Using PBE in CP2K 2026.2, I searched for the biaxial strain in the (0001) plane that gives CdHgTeS (R3m) a mean nearest-neighbour distance of 2.6687 Å, within 0.0020 Å. The available settings are -3, -1.5, 0, +1.5 and +3 %, and I have no runs between them.

My first run is at 0 % and yields 2.6574 Å. The last result was too low. Since stretching a crystal usually moves its atoms apart, the target lies toward +3 %, and that run gave 2.6810 Å. Drawing a straight line through the last two results, I expect the target at about +1.4 %. At +1.5 %, the nearest setting, I get 2.6690 Å. That is close enough to the target of 2.6687 Å, and the search ends here.